Target: a band gap of 0.672 eV (tolerance 0.020 eV) for InSe (P-6m2), to be reached by adjusting the biaxial strain in the (0001) plane. Method LDA, code CP2K. The choice of setting is restricted to -2.4, -1.6, -0.8 and 0 %.

At 0 %, the result is 0.189 eV.

Because the first run sat at the edge of the range and its value was too low, the search can only move in one direction. -0.8 % is next and yields 0.346 eV.

A straight line through the last two runs reaches the target at about -2.46 %. The nearest available setting is -2.4 %, which gives 0.661 eV.

This is within the tolerance, and the search ends after three runs.